Among 11 crystals of space group P-42_1m, one with a density of 4.28 g/cm³, within 0.20 g/cm³, was sought. Candidates were calculated one after another with r2SCAN in VASP. The candidates and their known mean atomic masses are listed below.

| candidate | mean atomic mass (u) |
|---|---|
| Ba2CdGe2O7 | 53.69 |
| Ag3Se2 | 96.31 |
| Cu3Se2 | 69.72 |
| Sr2CdSi2O7 | 37.98 |
| HfTaO4 | 70.57 |
| WO3 | 57.96 |
| BaTeS2 | 82.26 |
| ZrHfO4 | 55.62 |
| Ta2PdO6 | 62.70 |
| Au3Se2 | 149.77 |
| TiSnO4 | 38.43 |

The choice of candidates followed a trend seen in earlier results for crystals of space group P-42_1m: where the mean atomic mass was higher, the density was mostly higher as well.

The search began with WO3, which gave 6.86 g/cm³.

Above target, so the search moved to a lower mean atomic mass: Sr2CdSi2O7 (37.98 u) gave 4.23 g/cm³.

This was the crystal sought, and the search for 4.28 g/cm³ ended after two runs.